# Setting the mean nearest-neighbour distance of Si3Ge (Pmn2_1) by varying the biaxial strain in the (001) plane

Calculations with Tersoff in LAMMPS are used to find a biaxial strain in the (001) plane for Si3Ge (Pmn2_1). At that setting, the mean nearest-neighbour distance should equal 2.3513 Å within 0.0010 Å. Calculations are available only at the following settings: -1.5, -0.75, 0, +0.75 and +1.5 %.

A first calculation at 0 % yields 2.3629 Å. So far the result is too high. It is known that stretching a crystal usually moves its atoms apart. The search therefore moves to −1.5 %. The value there is 2.3508 Å. The result is close enough to 2.3513 Å. The search is complete after two runs. An interpolation between the runs places the exact value of 2.3513 Å at about −1.438 %.